Goal: find the pressure at which the minimum direct gap of HfO2 (rutile) equals 3.94 eV to within 0.01 eV. Method: PBE calculations in VASP 6.6.1. Runs can be done at 0, 3, 6 and 12 GPa, and at no other setting.

Starting at 0 GPa, the calculation gives 3.90 eV. The result of the first run, made at the edge of the range of settings, was below the target. This leaves settings on one side only. Of these, 6 GPa is run next, with the result 3.98 eV. A linear estimate from the last two runs puts the target near 3.0 GPa. We use the closest available setting, 3 GPa. It gives 3.94 eV. No further runs are needed, because this value is within the tolerance. In total, the search took three runs.